Which of 17 crystals of space group I-4 that contain tellurium has a minimum direct gap of 1.8 eV, to within 0.1 eV? To answer this, the minimum direct gap is calculated with PBEsol in GPAW for one candidate at a time. The formation energy of each candidate is known from earlier calculations and is listed below.

| candidate | formation energy (eV/atom) |
|---|---|
| Li2AlInTe4 | -0.62 |
| Cd4HgTe5 | -0.34 |
| Ca2WTeO8 | -2.27 |
| In2CdTe4 | -0.32 |
| AlInHgTe4 | -0.31 |
| ZnAg2SiTe4 | -0.13 |
| MgAg2GeTe4 | -0.22 |
| Ga2CdTe4 | -0.33 |
| AlHgBiTe4 | -0.17 |
| MgCu2SiTe4 | -0.22 |
| NaLiGa2Te4 | -0.54 |
| LiZnPTe4 | -0.18 |
| ZnGa2Te4 | -0.34 |
| AlGaCdTe4 | -0.36 |
| LiAl2AgTe4 | -0.48 |
| Al2CuAgTe4 | -0.29 |
| Be4HgTe5 | -0.30 |

Among crystals of space group I-4 that contain tellurium, a higher formation energy has in earlier results mostly gone together with a smaller minimum direct gap. The search draws on this tendency.

The first candidate is AlHgBiTe4, for which the minimum direct gap comes out as 0.9 eV.

To raise the result, the search moves to a lower formation energy, selecting NaLiGa2Te4 (-0.54 eV/atom). The value obtained is 1.6 eV.

A linear estimate from the last two results suggests a formation energy of roughly -0.65 eV/atom. Among the candidates left, Li2AlInTe4 (-0.62 eV/atom) is nearest, and its calculation yields 1.9 eV.

With this value, the crystal meets the target of 1.8 eV and the search is complete after three runs.